Among 13 crystals that contain iridium, we look for an elastic constant C13 of 171.9 GPa, within 6.0 GPa. Calculations with PET-OMat-S in UPET test the candidates one after another. We start from earlier calculations. They give the following volume per atom for the candidates.

| candidate | volume per atom (Å³) |
|---|---|
| TiAgIr2 (P4/mmm) | 15.20 |
| FeNiIr2 (P-6m2) | 12.79 |
| TiIrO3 (R3c) | 10.98 |
| DyLuIr6B4 (P6/mmm) | 13.45 |
| AlCu2Ir (R3m) | 13.07 |
| Ir5B4 (P6_3/mmc) | 11.31 |
| CaIr2As2 (I4/mmm) | 19.46 |
| PtIrGe (half-Heusler) | 16.44 |
| Ti2IrSi2 (P4/mbm) | 14.77 |
| Co3IrSi3Ge (R3) | 12.01 |
| Al4PdIr (P4/mmm) | 17.52 |
| NiIrRu (P3m1) | 13.24 |
| Pt5Ir4 (I4/mmm) | 15.09 |

For crystals that contain iridium, earlier results help. When the volume per atom is larger, the elastic constant C13 is mostly lower. The choice follows this trend.

For Ti2IrSi2, the first candidate, the calculation gives 99.0 GPa. That is too low. So a crystal with a smaller volume per atom comes next: Ir5B4, whose volume per atom is 11.31 Å³. It gives 236.7 GPa. The linear estimate is a volume per atom of about 12.94 Å³. Nearest among the rest is AlCu2Ir, with 13.07 Å³. Its result is 113.4 GPa. By a straight line through the last two points, the target needs a volume per atom near 12.23 Å³. Co3IrSi3Ge is closest, at 12.01 Å³, and gives 137.0 GPa. Summary of the search: four runs in total, and no crystal found. Judging by the results and the guiding rule, the wanted volume per atom lies between 11.31 Å³ and 12.01 Å³. No untried candidate has a value in this interval. Nearest was Co3IrSi3Ge, with 137.0 GPa.